This section determines, by calculation with HSE06 in VASP 6.6.1, the share of Se replaced by S that gives GeSe (single layer) a band gap of 1.52 eV to within 0.03 eV. The structures used here are those obtained earlier by relaxation with LDA. At settings other than 0, 25, 50, 75 and 100 %, no runs could be done.

The search begins at 25 %, where the result is 1.40 eV. The result falls short of the target, and one run alone does not show which way the setting should change. A second run at 0 % gives 1.20 eV. By a linear estimate based on the last two runs, the target lies at about 40 %. The next run is therefore at 50 %, with the result 1.54 eV. Since this value satisfies the tolerance, the search terminates after three runs.